Calculations with PBEsol in GPAW 26.7.0 determine the strain along [001] under uniaxial stress at which BaZrIn6 (P4/mmm) has a mean nearest-neighbour distance of 3.1913 Å, to within 0.0005 Å. Runs are available only at -1, 0, +1 and +2 %.

Run 1 at 0 % yields 3.1842 Å. Current result: too low. Because stretching a crystal usually moves its atoms apart, the search moves to +2 %. Result: 3.1915 Å. This is within tolerance. The search ends. Exactly 3.1913 Å corresponds, by interpolation, to about +1.95 %.